## The strain along [010] under uniaxial stress required for a chosen volume per atom in TaW4Mo3 (Cmmm)

Our task is to locate the strain along [010] under uniaxial stress that brings the volume per atom of TaW4Mo3 (Cmmm) to 15.86 Å³, within 0.01 Å³, by means of PBEsol calculations in VASP 6.6.1. Calculations are available only at the following settings: -1, 0, +1 and +2 %.

At 0 %, the initial run gives 15.80 Å³. Because stretching a crystal usually gives it more volume, a result that is too low tells us on which side of the current setting to look. The next run uses +2 % and yields 15.94 Å³. Drawing a straight line through the two most recent points, we expect the target at roughly +0.9 %. The closest setting we can use is +1 %. It gives 15.87 Å³. The result is within the tolerance, so the target of 15.86 Å³ is met and no further runs are needed.